**Screening crystals that contain carbon by elastic constant C11**

Our target is an elastic constant C11 of 249 GPa, with a tolerance of 10 GPa, somewhere among 11 crystals that contain carbon. We calculate the candidates one by one with PBEsol in the unnamed plane-wave code. For each candidate, the formation energy is already available from earlier calculations. The values are as follows.

```
candidate  structure  formation energy (eV/atom)
TaAlC2          R-3m                       -0.16
GePbC2          P3m1                        1.06
Ti2MoCN2        P3m1                       -1.20
Nb2VCN2       I4/mmm                       -0.96
Nb2VCN2         I4mm                       -0.94
TaW2CN2        P-6m2                       -0.68
ThB2C           R-3m                       -0.56
VMoSi2C4        P3m1                        0.08
ZrHfCO          P3m1                       -1.81
Mg2Sc6C        Fm-3m                       -0.20
TiNbAlC        P-6m2                       -0.71
```

For crystals that contain carbon, earlier results suggest that the elastic constant C11 is mostly lower when the formation energy is higher. The choice of candidates follows this trend.

For the first candidate, Nb2VCN2 (I4/mmm), the calculation gives 556 GPa. The target lies below this result, so the search continues with VMoSi2C4, which has a higher formation energy of 0.08 eV/atom. It yields 352 GPa. Since the value is too high, we pick GePbC2, whose formation energy is higher at 1.06 eV/atom. The calculation gives 253 GPa. This crystal therefore meets the target of 249 GPa, and the search is complete after three runs.